Exercise: at which thickness of a hydrogen-capped film with (110) faces does the minimum direct gap of SiC (zinc blende) reach 1.57 eV, within 0.04 eV? We answer this with calculations using PBE in ABINIT 10.8.3. The runs can be done at 6.2, 10.8, 15.5 and 20.1 Å. No other settings are possible.

The first setting is 15.5 Å. The value there is 1.71 eV.

The value is above the target. We do not yet know the direction. A second run at 6.2 Å gives 2.46 eV.

Wrong direction. Next is 20.1 Å, on the other side, which gives 1.60 eV.

The result lies within the tolerance. We are done after three runs.